Which pressure gives Al2AsP (R3m) the wanted band gap

Which pressure puts the band gap of Al2AsP (R3m) at 1.369 eV, allowing 0.008 eV either way? Runs with revPBE+D3(BJ) in CP2K provide the answer. The calculations could be run only at 0, 1.5, 3 and 6 GPa.

We start at 0 GPa. The result is 1.408 eV.
Starting at one end of the range gave a value above the target. The search can now only go in one direction. It continues with 1.5 GPa. The result there is 1.367 eV.
That counts as a match for 1.369 eV. The search stops after two runs.
An exact 1.369 eV would lie at about 1.43 GPa, if we interpolate between the runs.